Question: for which biaxial strain in the (001) plane is the in-plane stress of TiPt3 (Cu3Au type) equal to -5.30 GPa, within 0.90 GPa? I settle it with calculations at the MACE-MPA-0 level in MACE 0.3.16. For the calculations, I am limited to -2.4, -1.2, +1.2 and +2.4 %.

I start at +2.4 %, which gives 7.30 GPa. The result is too high. I know that more stretching needs more tensile stress, so the next setting is +1.2 %. It gives 4.00 GPa. I draw a straight line through the last two results. It meets the target near -2.2 %, so I run at -2.4 %, the closest setting, and get -10.40 GPa. A linear estimate from the last two runs puts the target at about -1.1 %. I use the nearest setting, -1.2 %, and obtain -4.80 GPa. The run at -1.2 % gives -4.80 GPa, which lies within the tolerance. So the answer is -1.2 %, found in four runs.

Here is the full list of runs, kept in the order I ran them.

| strain (%) | in-plane stress (GPa) |
|---|---|
| 2.4 | 7.30 |
| 1.2 | 4.00 |
| -2.4 | -10.40 |
| -1.2 | -4.80 |